This section describes a search: at which pressure does the mean nearest-neighbour distance of HgPbTe2 (R-3m) come to 3.09 Å, within 0.01 Å? The calculations were done with optB88-vdW, using CP2K 2026.2. Only the settings 0, 1, 2 and 4 GPa can be computed, and the search is restricted to these values.

We start at 0 GPa and obtain 3.18 Å. The result so far is too high, and pressure usually brings the atoms closer together. On that basis the search continues with 2 GPa, which returns 3.13 Å. Following a straight line through the last two runs leads to roughly 3.6 GPa. The closest available setting, 4 GPa, yields 3.09 Å. Since this is within the tolerance, we stop here.

For reference, every run is collected in the following table in the order it was carried out.

| pressure (GPa) | mean nearest-neighbour distance (Å) |
|---|---|
| 0 | 3.18 |
| 2 | 3.13 |
| 4 | 3.09 |